Which pressure gives NiPt2RuSi2 (R-3m) a density of 12.83 g/cm³, within 0.20 g/cm³? Runs with LDA in the unnamed plane-wave code are carried out until this is settled. Each run must use one of the following settings: 0, 5, 10 and 20 GPa.

We begin at 10 GPa and obtain 13.31 g/cm³. Because the current value is too high and pressure raises the density, the setting is moved accordingly. The run at 0 GPa gives 11.73 g/cm³. According to a straight line through the last two points, the target lies at roughly 7.0 GPa. At 5 GPa, the nearest available setting, the value is 12.07 g/cm³. The search ends without a setting that meets the tolerance. Between the neighbouring settings 5 GPa and 10 GPa the result passes the target of 12.83 g/cm³, yet both results lie outside the tolerance. The best available is 10 GPa, which gives 13.31 g/cm³, and a straight-line estimate puts the target at about 8.1 GPa.